Which of these 12 crystals of space group Pmm2 that contain oxygen has a maximum zone-centre phonon frequency without LO shift of 736.19 cm⁻¹, within 3.00 cm⁻¹? We'll check them one by one, using MACE-MPA-0+D3(BJ) in MACE. We don't have to calculate the mean atomic mass. It's already known for every candidate:

| candidate | mean atomic mass (u) |
|---|---|
| ScTaPb2O6 | 74 |
| KLaHf2O6 | 63 |
| Mg2ZrGeO6 | 31 |
| ScNbPb2O6 | 65 |
| KLaZr2O6 | 46 |
| Ca2ScNbO6 | 31 |
| Li2TaNbO6 | 38 |
| BaHf2PbO6 | 80 |
| BaCaTi2O6 | 37 |
| ZrHfSeO3 | 66 |
| Ca2ZrTiO6 | 32 |
| BaZr2PbO6 | 62 |

In crystals of space group Pmm2 that contain oxygen, earlier results link the two the other way round. A higher mean atomic mass mostly means a lower maximum zone-centre phonon frequency without LO shift. We let that steer the choice.

We start with ZrHfSeO3. Its maximum zone-centre phonon frequency without LO shift comes out at 575.75 cm⁻¹.

The value is too low, so we move to a lower mean atomic mass. We take Mg2ZrGeO6 (31 u) and get 738.09 cm⁻¹.

738.09 cm⁻¹ for Mg2ZrGeO6. That's close enough to 736.19 cm⁻¹, and we stop after two runs.